Which of 13 crystals of four elements has a longitudinal speed of sound of 6.2 km/s, to within 0.2 km/s? I answer it with MACE-MPA-0 in MACE, one candidate after another. We already have the volume per atom for every candidate from earlier calculations. They are:

```
candidate    structure  volume per atom (Å³)
LiGeNO          Pca2_1                11.358
Ni2PdPtGe4          Pm                15.262
NbMo2Si5Ge          Cm                14.119
HfTa3NbC5           Cm                11.992
MnCoNi5Os         Pmm2                11.712
MgSiAsP     I2_12_12_1                22.495
Mg2ZnCuO4         P4mm                 9.825
Mg4SiSnO8         P2/m                10.406
SrZn2AsP          P3m1                21.994
Cs2AlAuI6       P4/mmm                41.578
Ga10SbAsP8          Pm                21.926
TiNb2CN2          I4mm                10.649
Al4SiSnO10        Amm2                10.387
```

I let earlier results for crystals of four elements guide the choice. In those, the longitudinal speed of sound is mostly lower where the volume per atom is larger.

My first calculation is for NbMo2Si5Ge and gives 7.9 km/s. Too high, so I move to a larger volume per atom. MgSiAsP has 22.495 Å³ and comes out at 6.2 km/s. This lies within the tolerance, so the search ends with this crystal after two runs.